The mean nearest-neighbour distance of ZrTaW2S8 (Pmm2) is to be brought to 2.510 Å, within 0.006 Å, by choice of the share of S replaced by Se. Runs at several settings are calculated with PBE+D3(BJ) in VASP. Only the settings 0, 12.5, 62.5, 75 and 100 % can be used for the runs.

The first run is made at 62.5 %, and 2.495 Å is obtained. The result is too low, and the direction cannot be told from a single run. At 0 %, 2.434 Å is then found.

About 78 % is obtained as a linear estimate from the last two runs. 75 % is the nearest setting available, and 2.510 Å is found there. The result lies close enough to the target, and no further runs are needed. In total, three runs were made.